# Search for the pressure that gives AlCuF4 (P-43m) a target density

The question is at which pressure the density of AlCuF4 (P-43m) reaches 3.494 g/cm³, within 0.020 g/cm³. Calculations with r2SCAN in GPAW answer it. The set of accessible settings is limited to 0, 2, 4 and 6 GPa.

At 2 GPa, the first run gives 3.453 g/cm³. Status: the value is too low. Known relation: pressure raises the density. Next setting: 4 GPa. Result: 3.538 g/cm³. Between 2 GPa and 4 GPa there is no further setting. Their results enclose the target of 3.494 g/cm³. Each result is outside the tolerance. The nearest is 2 GPa. It gives 3.453 g/cm³. The target would be reached at about 3.0 GPa on a straight line.